Using PBE+D3 in SIESTA 5.4.2, runs on Hg5TeSeS3 (R3m) are made at several values of biaxial strain in the (0001) plane until the volume per atom comes to 27.07 Å³, within 0.06 Å³. Only the settings -4.5, -3, -1.5 and 0 % were available for the calculations.

The series began at −3 %, with a result of 27.49 Å³. It is known that stretching a crystal usually gives it more volume. As the present value is too high, the search moved to −4.5 %, which gave 27.09 Å³. This result falls within the accepted tolerance around the target of 27.07 Å³. No further setting was tested.